Finding the strain along [010] under uniaxial stress that gives Ge3SnO8 (Cmmm) the wanted minimum direct gap

We look for the strain along [010] under uniaxial stress that gives Ge3SnO8 (Cmmm) a minimum direct gap of 0.97 eV, within 0.01 eV. Each run is a revPBE+D3(BJ) calculation in CP2K. We did not relax the structures with the same method. The relaxation was done before, with PBEsol. Only the settings -2.4, -1.2, 0, +1.2 and +2.4 % can be used for the runs.

First we calculate at 0 %. This gives 1.05 eV.
Too high. With only one run, the direction is unknown. So we try -1.2 % next and get 1.10 eV.
A linear estimate from the last two runs gives about +1.9 %. The nearest setting available is +2.4 %. There we get 0.95 eV.
The target lies between the results at 0 % and +2.4 %. So we try +1.2 %, which lies between them. The result is 1.00 eV.
Settings +1.2 % and +2.4 % sit next to each other. The target 0.97 eV falls between their results. Neither is close enough. The nearer one is +2.4 %, with 0.95 eV. Drawing a line between them, we reach the target at about +1.9 %.

The table below lists all runs in the order in which they were made.

```
strain (%)  minimum direct gap (eV)
0                              1.05
-1.2                           1.10
2.4                            0.95
1.2                            1.00
```